Finding a crystal of the desired volume per atom among crystals of space group P4/mmm

We looked for a crystal with a volume per atom of 26.81 Å³, within 0.70 Å³, among 9 crystals of space group P4/mmm. Each candidate was calculated in turn with PBE in the unnamed code. The mean atomic mass of each candidate was already known and is listed in the following table.

| candidate | mean atomic mass (u) |
|---|---|
| GaIn3Sb2N2 | 85.71 |
| CaLi2Sc2 | 28.77 |
| Bi3H2 | 125.79 |
| Cd | 112.41 |
| Cd3HgTe4 | 131.03 |
| ZrMnN2 | 43.54 |
| Pt | 195.08 |
| AlH4 | 6.20 |
| CrAlBN2 | 23.56 |

In choosing among the candidates, use was made of earlier results for crystals of space group P4/mmm: those with a higher mean atomic mass had mostly shown a larger volume per atom.

The first candidate was ZrMnN2, whose volume per atom came out at 10.05 Å³.

The value lay below the target. The next candidate therefore had a higher mean atomic mass: Cd3HgTe4, with 131.03 u, which gave 28.84 Å³.

A straight line through the two most recent results met the target at a mean atomic mass of about 121.58 u. Since Bi3H2 came nearest with 125.79 u, it was taken next and gave 28.46 Å³.

This was too high, so a crystal with a lower mean atomic mass was taken next: Cd, whose mean atomic mass was 112.41 u. It gave 27.23 Å³.

This crystal matched the target, and the search was complete after four runs.